## Setting the mean nearest-neighbour distance of W2Si3Ge (Amm2) by biaxial strain in the (100) plane

The aim is to find the biaxial strain in the (100) plane at which W2Si3Ge (Amm2) has a mean nearest-neighbour distance of 2.5609 Å within 0.0040 Å, using PBE calculations in CP2K. Runs are available only at -3, -1.5, 0, +1.5 and +3 %.

The first run, at 0 %, gives 2.6231 Å.

The last result is too high. Given that stretching a crystal usually moves its atoms apart, the search continues with −1.5 %. The result there is 2.5932 Å.

The last two results, joined by a straight line, point to about −3.1 %. We run the nearest available setting, −3 %, and obtain 2.5591 Å.

The value falls inside the tolerance, and the search ends here.